Looking through films with (001) faces for the right ionisation energy

We had 9 films with (001) faces and wanted one with an ionisation energy of 5.669 eV, give or take 0.090 eV. Each candidate took its own HSE06 calculation in VASP 6.6.1, one after the other. Before any of this, the crystal structures had been relaxed with r2SCAN. From earlier calculations we already had the band gap of each candidate, listed below.

```
candidate	crystal structure	film	band gap (eV)
KTcO4(001)	I4_1/a	6.3 Å	4.89
ScNbO4(001)	P2/c	10.1 Å	4.58
GaAs(001)	Pa-3	3.5 Å	2.38
MgH2(001)	rutile	9.0 Å	4.51
YWN3(001)	C2/c	5.8 Å	2.75
PtSbAs(001)	P2_13	12.4 Å	0.31
RuS2(001)	Pa-3	5.6 Å	2.03
TaInO4(001)	P2/c	10.3 Å	4.38
In2AsP(001)	P2_13	3.7 Å	2.49
```

Earlier work on films with (001) faces had shown that a larger band gap mostly meant a higher ionisation energy, so we chose accordingly.

First up was ScNbO4(001). Its ionisation energy was 7.735 eV.

Since the result was above the target, we moved to a smaller band gap and took RuS2(001) (2.03 eV), which gave 5.689 eV.

That matched the target of 5.669 eV, and the search ended after two runs.